Dependence of the volume per atom of MgTe (wurtzite) on the share of Te replaced by Se

The aim is to find the share of Te replaced by Se at which the volume per atom of MgTe (wurtzite) reaches 27.60 Å³, within 0.40 Å³. Calculations with PBEsol in VASP are used to answer this. Calculations are available only at the settings 0, 25, 50, 75 and 100 %.

The first run, at 50 %, gives 29.57 Å³. The first result exceeds the target. To learn which way the value changes, a second run is made at 100 %, and it yields 26.14 Å³.

The last two results, joined by a straight line, point to about 79 %. Since the nearest available setting is 75 %, the next run is made there. It gives 27.82 Å³. This is close enough to the target of 27.60 Å³, and the search stops.